A change in volume per atom of 0.59 %, to within 0.10 %, is sought among 11 cadmium-doped crystals. One candidate at a time is calculated with MACE-MPA-0+D3(BJ) in MACE. In the following table, the distance to the site's neighbours known from earlier calculations is shown for each candidate.

```
candidate    crystal structure                      defect  mean distance to neighbours (Å)
BiSbTe2Se                   Cm  Cd-doped, cell of 30 atoms                             3.00
Li5CuCl6                  P3m1  Cd-doped, cell of 36 atoms                             2.56
ZnAlInO4                  Imma  Cd-doped, cell of 28 atoms                             2.23
AlInO3                     R32  Cd-doped, cell of 40 atoms                             2.30
CsRbLiInCl6              F-43m  Cd-doped, cell of 40 atoms                             2.66
InCuO2                    R-3m  Cd-doped, cell of 28 atoms                             2.32
Zn2GaNO2                Cmc2_1  Cd-doped, cell of 36 atoms                             2.19
RbAlF4                  P4/mbm  Cd-doped, cell of 24 atoms                             2.20
ScGaBi2O6                   R3  Cd-doped, cell of 40 atoms                             2.42
In3AgP2Se2               P-4m2  Cd-doped, cell of 32 atoms                             2.57
In2SeS                   P-6m2  Cd-doped, cell of 32 atoms                             2.69
```

Among cadmium-doped crystals, those with a larger distance to the site's neighbours have mostly been found to have a smaller change in volume per atom. The choice is guided accordingly.

The search is begun with Cd-doped Li5CuCl6, for which -0.33 % is obtained.

The value falls short of the target. Next, Cd-doped ScGaBi2O6 is chosen for its smaller distance to the site's neighbours (2.42 Å), and -1.21 % is obtained.

Contrary to the rule of thumb, the result for Cd-doped ScGaBi2O6 moved away from the target. The distance to the site's neighbours is therefore not a sufficient guide, and the search is continued. As the value lies below the target, Cd-doped AlInO3 is selected, having a smaller distance to the site's neighbours of 2.30 Å. It gives 0.65 %.

The target, 0.59 %, is met by this crystal, which is therefore the one sought.